Which of 13 films that contain scandium has an ionisation energy of 4.747 eV, within 0.090 eV? The ionisation energy is calculated with PBEsol in VASP, one candidate at a time.

Below are the candidates with their band gap, taken from earlier calculations.

```
candidate         crystal structure                     film  band gap (eV)
ScAlTeC(11-20)                  R3m                   15.2 Å            0.5
YSc4InN6(110)                     –   9 Å, In at the surface            0.4
LaYSc2O6(010)                    Cm                    6.9 Å            2.8
ScIn3N4(10-10)                    –  12 Å, Sc at the surface            0.7
ScAlGaN3(11-20)                P3m1                    6.4 Å            2.0
CaScTlN2(11-20)                 R3m                    6.8 Å            1.4
ScInO3(11-20)              P6_3/mmc                    3.4 Å            2.5
Sc2AlGaN4(110)               P4/mmm                    6.5 Å            0.3
Sc2O3(0001)                   P-3m1                   16.6 Å            3.7
ScInN2(010)                      Cm                    7.1 Å            1.3
CaSc2ZrO6(010)               P2_1/c                    5.1 Å            3.4
Sc2GaInO6(10-10)              P-3m1                    8.7 Å            2.0
Y2ScInN4(11-20)                R-3m                    8.4 Å            0.6
```

The choice is guided by earlier results. For films that contain scandium, a larger band gap mostly means a higher ionisation energy.

1. The search begins with ScInN2(010). The result is 4.552 eV.
2. The value falls short. A larger band gap should help, so CaScTlN2(11-20) (1.4 eV) is next. It gives 3.742 eV.
3. With CaScTlN2(11-20), the value went the wrong way. The band gap alone does not decide the outcome. We go on. Since the result is too low, the next choice is ScInO3(11-20), with a larger band gap of 2.5 eV. The calculation gives 5.926 eV.
4. Above target. We move to a smaller band gap and calculate ScAlGaN3(11-20), at 2.0 eV. This gives 4.690 eV.

After four runs, ScAlGaN3(11-20) reaches 4.690 eV, which meets the target of 4.747 eV.